At which biaxial strain in the (0001) plane does the volume per atom of FeNi4Pt2 (R-3m) reach 12.76 Å³, within 0.02 Å³? Calculations with PBE in the unnamed plane-wave code answer this. The choice of setting is limited to -2.4, -1.6, -0.8 and 0 %.

The first run is at -2.4 %. It gives 12.36 Å³. So far the value is too low. Since stretching a crystal usually gives it more volume, we move to -1.6 %. The result is 12.49 Å³. The last two runs give a straight line. It reaches the target at about +0.06 %. We run at 0 %, the nearest setting, and get 12.76 Å³. This meets the target 12.76 Å³. No further runs are needed.